Search among crystals of space group Cm for a given band gap

The aim is to find which of 12 crystals of space group Cm has a band gap of 1.110 eV, within 0.040 eV. The band gap is calculated with vdW-DF-cx in Quantum ESPRESSO 7.5, one candidate at a time. The underlying structures come from a prior relaxation with r2SCAN. The candidates, with their known mean atomic mass:

| candidate | mean atomic mass (u) |
|---|---|
| Cd4TeSeS2 | 90.04 |
| Y2GaIn3N6 | 56.34 |
| Al6SbAs3P2 | 47.53 |
| AlIn2BiAs2 | 102.57 |
| AlIn2As2P | 72.91 |
| Al3Ga3SbAs3P2 | 58.22 |
| SiGe2Sn3 | 88.25 |
| AlIn2SbAs2 | 88.04 |
| Y2AlIn3N6 | 52.77 |
| Mg2Zn4Te3S3 | 65.76 |
| InBN2 | 38.41 |
| InAlN2 | 42.45 |

The choice is guided by earlier results for crystals of space group Cm: where the mean atomic mass is higher, the band gap is mostly smaller.

1. The band gap of AlIn2SbAs2, the first candidate, comes out as 0.000 eV.
2. The result is too low. Next is InAlN2, whose mean atomic mass is lower (42.45 u), giving 1.211 eV.
3. A linear estimate from the last two results gives a mean atomic mass of about 46.25 u. The closest remaining candidate, Al6SbAs3P2 at 47.53 u, yields 1.109 eV.

This lies within tolerance, so this crystal is the one sought.